**The change in volume per atom of tantalum-doped crystals that contain oxygen and the search for a target value**

Which of 9 tantalum-doped crystals that contain oxygen has a change in volume per atom of −0.7 %, within 0.1 %? To answer this, we run r2SCAN+D3(BJ) calculations in the unnamed code, one candidate at a time. Earlier calculations supply the distance to the site's neighbours for all candidates, and I list them here.

| candidate | crystal structure | defect | mean distance to neighbours (Å) |
|---|---|---|---|
| HfNb3O6 | R-3 | Ta-doped, cell of 40 atoms | 2.0133 |
| Sr2TiO4 | I4/mmm | Ta-doped, cell of 63 atoms | 1.9694 |
| SrZrTeO6 | P312 | Ta-doped, cell of 54 atoms | 2.0025 |
| Mg3Nb6O11 | P-3m1 | Ta-doped, cell of 40 atoms | 2.1080 |
| NbGaO4 | P2/c | Ta-doped, cell of 48 atoms | 1.9930 |
| LuVO4 | I4_1/a | Ta-doped, cell of 24 atoms | 1.8623 |
| CaTiO3 | Pnma | Ta-doped, cell of 40 atoms | 1.9706 |
| Ba3Nb2O8 | R-3m | Ta-doped, cell of 26 atoms | 1.8478 |
| Ba2ZrO4 | I4/mmm | Ta-doped, cell of 35 atoms | 2.0174 |

For tantalum-doped crystals that contain oxygen, earlier results link a larger distance to the site's neighbours to a smaller change in volume per atom in most cases, and this guides the choice.

Our first calculation treats Ta-doped Ba2ZrO4 and gives a change in volume per atom of −0.9 %.

Because the result is too low, we move to a smaller distance to the site's neighbours and choose Ta-doped NbGaO4 (1.9930 Å). Its result is −0.1 %.

Drawing a straight line through the last two points, we find the target at a distance to the site's neighbours of roughly 2.0113 Å. We choose Ta-doped HfNb3O6, whose distance to the site's neighbours of 2.0133 Å lies closest, and obtain −0.5 %.

For the target of −0.7 %, the rule and the results so far narrow the distance to the site's neighbours to the range between 2.0133 Å and 2.0174 Å. None of the remaining candidates lies in that range, so the search finds no crystal. Ta-doped HfNb3O6's value of −0.5 % is the closest I obtain.